### Tuning the mean nearest-neighbour distance of AlSb (zinc blende) through the strain along [110] under uniaxial stress

I wanted to find the strain along [110] under uniaxial stress at which AlSb (zinc blende) has a mean nearest-neighbour distance of 2.6640 Å (tolerance 0.0004 Å), so I ran UPET with PET-OMAD-S at several settings. Of all the settings, only -1.5, -0.75, 0, +0.75 and +1.5 % are open to me for runs.

Starting at 0 %, I got a value of 2.6653 Å. The last result was too high, and since stretching a crystal usually moves its atoms apart, -0.75 % was the sensible next setting. That run gave 2.6631 Å. I could not find a setting within the tolerance. The target, 2.6640 Å, lies between what I got for -0.75 % and for 0 %, which are next to each other in the list. -0.75 % is closer, with 2.6631 Å, and linear interpolation suggests the target would be reached near -0.44 %.